Looking for the right maximum zone-centre phonon frequency without LO shift among crystals that contain selenium

Which of these 12 crystals that contain selenium has a maximum zone-centre phonon frequency without LO shift of 254 cm⁻¹, within 3 cm⁻¹? We find out by calculating maximum zone-centre phonon frequency without LO shift for one candidate after another with PET-OMat-S in UPET 0.3.1. Here is the volume per atom of each candidate, from earlier calculations:

```
candidate    structure  volume per atom (Å³)
Sr3SiSe           P3m1                35.507
Hg5TeSeS3          R3m                29.604
Hg3Pb2SeS4        Imm2                31.210
KGdIr2Se6       P4/mmm                23.833
FeSe2             Pnnm                16.587
Cd5Hg3Se4S4        R3m                28.297
Mg3HgTe2Se2       Pmmm                24.971
Mg3Cd3SeS5        P3m1                25.215
SnSe2            I-42d                34.569
Cd3TeSeS          Imm2                30.599
Na3NbSe4         I-43m                26.669
MnCd4Te4Se         R3m                34.132
```

Here's a helpful pattern: among crystals that contain selenium, the volume per atom and the maximum zone-centre phonon frequency without LO shift tend to move in opposite directions. A larger volume per atom mostly means a lower maximum zone-centre phonon frequency without LO shift.

First up is Cd5Hg3Se4S4: 270 cm⁻¹. The value being too high, the search turns to Cd3TeSeS, which has a larger volume per atom (30.599 Å³). Its calculated value is 232 cm⁻¹. The linear estimate from the last two results says volume per atom should be about 29.266 Å³. We take Hg5TeSeS3, with 29.604 Å³, the closest left, and get 253 cm⁻¹. That matches the target of 254 cm⁻¹ within the tolerance, so this crystal is the one we wanted.